# Finding the pressure that gives Zr4HfO10 (R-3m) a chosen lattice parameter a

For Zr4HfO10 (R-3m), we look for the pressure that gives a lattice parameter a of 3.5214 Å (within 0.0040 Å). Calculations with r2SCAN in the unnamed plane-wave code will tell us. Runs are possible at 0, 5, 10, 15 and 20 GPa, and at no other setting.

The first run is at 0 GPa. It gives 3.5942 Å. We are too high at the moment. Recall that pressure usually shortens the lattice parameters. This points us to 10 GPa, which gives 3.5517 Å. A linear estimate gives about 17.1 GPa. We pick 15 GPa, the closest available setting. The run gives 3.5327 Å. Draw a straight line through the last two runs. It reaches the target at about 18.0 GPa. The nearest available setting is 20 GPa. It gives 3.5149 Å. Neither 15 GPa nor 20 GPa works. They are neighbouring settings, and the target of 3.5214 Å lies between their results, but outside the tolerance of each. The best we can offer is 20 GPa, with 3.5149 Å. A straight line between the two points crosses the target at about 18.2 GPa.